**A target density among crystals of space group I-42m that contain silicon**

Which of the 10 crystals of space group I-42m that contain silicon has a density of 6.304 g/cm³, within 0.200 g/cm³? We calculate the density of one candidate after another with PBEsol in Quantum ESPRESSO.

Each candidate's mean atomic mass is known already. These values are listed below.

| candidate | mean atomic mass (u) |
|---|---|
| ZnCu2SiTe4 | 91 |
| Al4SiSN2 | 25 |
| La4FeRu3Si4 | 86 |
| CdAg2SiTe4 | 108 |
| CoCu2SiS4 | 43 |
| La4Mn3FeSi4 | 74 |
| Cu2HgSiTe4 | 108 |
| NiSi3P4 | 33 |
| Au2HgSiTe4 | 142 |
| NbV8MoSi6 | 48 |

Since earlier results for crystals of space group I-42m that contain silicon show that a higher mean atomic mass mostly comes with a higher density, we choose the next candidate with this in mind. For the first candidate, NbV8MoSi6, the calculation gives 6.008 g/cm³. The value is too low. A higher mean atomic mass should help, so we take La4Mn3FeSi4, whose mean atomic mass is 74 u, and obtain 6.266 g/cm³. With 6.266 g/cm³, La4Mn3FeSi4 meets the target of 6.304 g/cm³, and the search ends after two runs.